Using r2SCAN in the unnamed code, we look for the share of In replaced by Nb at which the lattice parameter a of InAs (zinc blende) equals 6.0870 Å to within 0.0030 Å. The choice is limited to 0, 6.25, 12.5 and 25 %. Runs at other settings are not possible.

Our starting point is 12.5 %, which gives 6.0934 Å. Since the result is too high and the direction is not yet known, a second run follows at 6.25 %, giving 6.1024 Å. We reverse direction and run at 25 %, which gives 6.0774 Å. Between the neighbouring settings 12.5 % and 25 % the result crosses the target of 6.0870 Å, but neither run is within the tolerance. We therefore report the closer one, 12.5 %, with 6.0934 Å. A straight line through the two results suggests the target lies at about 17.5 %.